Screening of crystals of space group P4/mmm that contain nickel for a set density of states near the Fermi level

The aim is to find, among 11 crystals of space group P4/mmm that contain nickel, one with a density of states near the Fermi level of 0.560 states/eV per atom, within 0.030 states/eV per atom. Candidates are calculated one at a time with PBE in FLEUR. Before these calculations, all structures were relaxed with PBEsol. Known values of mean atomic mass for all candidates are as follows.

```
candidate	mean atomic mass (u)
CoNiSi4	38
Mn2ZnNi	58
NiWSi2	75
MnFeNi5Pd	64
Mn5Co4Ni	57
Fe2Ni3Ru	65
MgNiH2	21
Mn3NiAs	60
Zr2NiPd	87
Fe2NiPt	91
Al2NiRu	53
```

Earlier results for crystals of space group P4/mmm that contain nickel show that those with a higher mean atomic mass mostly have a higher density of states near the Fermi level, and this guides the choice. The search begins with Fe2Ni3Ru, which gives 0.901 states/eV per atom. Too high. Next comes Al2NiRu, whose mean atomic mass is lower at 53 u, and it gives 0.352 states/eV per atom. Using a straight line through the last two results, the target mean atomic mass is about 58 u. Among the remaining candidates Mn2ZnNi is closest, at 58 u, and yields 0.579 states/eV per atom. This matches the target of 0.560 states/eV per atom within the tolerance, and after three runs the crystal sought has been found.